For SnO2 (rutile), the strain along [110] under uniaxial stress is varied until the volume per atom is within 0.01 Å³ of 11.93 Å³. The runs use r2SCAN+rVV10 in the unnamed plane-wave code. Results can be obtained for -0.8, 0, +0.8 and +1.6 %, and for no setting in between or beyond.

The initial run is at 0 %. It gives 12.00 Å³. The value so far is too high. Since stretching a crystal usually gives it more volume, the next setting is −0.8 %, which gives 11.93 Å³. This run is within the tolerance. No further settings are tried.